# Finding the pressure that gives HfSnSO2 (P4/mmm) a chosen volume per atom

For HfSnSO2 (P4/mmm), we searched for the pressure at which the volume per atom equals 16.440 Å³ to within 0.050 Å³, using r2SCAN as implemented in VASP. Only the settings 0, 2, 4 and 6 GPa are accessible in these calculations.

The first run, at 0 GPa, gives 17.094 Å³.

Our value is too high. We know that pressure lowers the volume per atom, so the next setting to try is 4 GPa, and it yields 16.582 Å³.

The linear estimate based on the last two runs is about 5.1 GPa. At 6 GPa, the nearest setting available, the result is 16.356 Å³.

Settings 4 GPa and 6 GPa are adjacent, and their results enclose the target of 16.440 Å³. Neither is close enough, however. The best available choice is 6 GPa, which gives 16.356 Å³. Drawing a straight line between the two results, one would expect the target near 5.3 GPa.